The aim is a mean nearest-neighbour distance of 2.139 Å for BaTiO3 (cubic perovskite), within 0.003 Å, and the pressure needed for it is determined by calculation (PBEsol, GPAW). Only the settings 0, 4, 8, 12 and 16 GPa are available for the runs.

A first run was made at 16 GPa, giving 2.103 Å.

The value obtained so far is too low. Since pressure usually brings the atoms closer together, the next run is made with 12 GPa, which gives 2.114 Å.

According to a straight line through the last two points, the target lies at about 2.9 GPa. A run at the nearest setting, 4 GPa, yielded 2.141 Å.

The result lies within the tolerance of the target, and no further runs are made. In total, three runs were required.